Using r2SCAN in the unnamed code, we search for the share of Cd replaced by Hg at which the lattice parameter a of CdTe (zinc blende) lies within 0.0008 Å of 6.5612 Å. The setting cannot be varied freely here, because results can be obtained at 0, 25, 50, 75 and 100 % and at no other values.

At 0 %, the starting point, the result is 6.5578 Å. The value from the first run, made at an extreme setting, is too low. Because no setting lies further out on that side, the search must turn toward the others, and the next run, with 25 %, gives 6.5616 Å. This falls within the tolerance, and with it the search ends after two runs in all. To hit 6.5612 Å exactly, interpolation between the runs suggests a setting of about 22.4 %.